Of 11 crystals that contain tantalum, we looked for one with a formation energy of -0.824 eV/atom to within 0.100 eV/atom, calculating the formation energy with LAK in VASP for one candidate at a time.

Values of mean nearest-neighbour distance for all candidates were already available from earlier calculations:

```
candidate,structure,mean nearest-neighbour distance (Å)
TaVSi2,Pmmm,2.5541
Ba2YTaO6,Fm-3m,2.2354
K2TaNbO6,Amm2,2.1034
TiTaSi2,R-3m,2.5615
LiTaO3,R3c,1.9392
TaMoC2,P-3m1,2.2503
ZrTaV2Ge2,P4mm,2.6440
LuTaO4,P-4m2,2.0671
Ta2PC,P6_3/mmc,2.3227
TaWCN,R3m,2.1524
Ta2NbN3,P-6,2.0945
```

In earlier results for crystals that contain tantalum, the formation energy was mostly higher when the mean nearest-neighbour distance was larger. The candidates were chosen with this in mind.

The formation energy of Ba2YTaO6, the first candidate, was -3.553 eV/atom. This was too low, so the next candidate had a larger mean nearest-neighbour distance: ZrTaV2Ge2, at 2.6440 Å. It gave -0.554 eV/atom. A linear estimate from the last two results gave a mean nearest-neighbour distance of about 2.6072 Å. The closest remaining candidate was TiTaSi2 (2.5615 Å), which gave -0.204 eV/atom. The step to TiTaSi2 led away from the target, against expectation, so the mean nearest-neighbour distance did not tell the whole story. The search continued. Since the result was too high, we chose TaVSi2, with a smaller mean nearest-neighbour distance of 2.5541 Å. It gave -0.183 eV/atom. Contrary to the rule of thumb, TaVSi2 took the result further from the target. The mean nearest-neighbour distance alone did not decide the outcome, and we continued. Since the result was too high, we chose Ta2PC, with a smaller mean nearest-neighbour distance of 2.3227 Å. It gave -0.765 eV/atom. This crystal was the one sought, which ended the search.